Finding the biaxial strain in the (100) plane that gives SnO2 (rutile) a chosen minimum optical phonon frequency

Calculations with PBEsol in SIESTA are used to find out at which biaxial strain in the (100) plane the minimum optical phonon frequency of SnO2 (rutile) equals 73.52 cm⁻¹, within 4.00 cm⁻¹. Only the following settings are available for runs: -3.6, -2.4, -1.2 and 0 %.

At 0 %, the starting point, the result is 62.03 cm⁻¹. An initial calculation at the limit of the range gave a value below the target. Only settings in one direction are therefore left, and −2.4 % follows with 112.14 cm⁻¹. We now know the target lies between −2.4 % and 0 %. So we choose −1.2 % and obtain 71.70 cm⁻¹. Since this is within the tolerance, the search is finished after three runs.